For ZrHf2TiSi4 (Pm), I searched for the biaxial strain in the (010) plane that gives a mean nearest-neighbour distance of 2.5511 Å, within 0.0009 Å. The runs used r2SCAN in VASP. Any run would have to use one of -1.6, -0.8, 0, +0.8 and +1.6 %.

Starting at +0.8 %, I got 2.5605 Å. Right now the value is too high. Since stretching a crystal usually moves its atoms apart, I moved to -0.8 %. The value there is 2.5509 Å.

That is within the tolerance, so the search stops here. For exactly 2.5511 Å, interpolation between the runs gives about -0.767 %.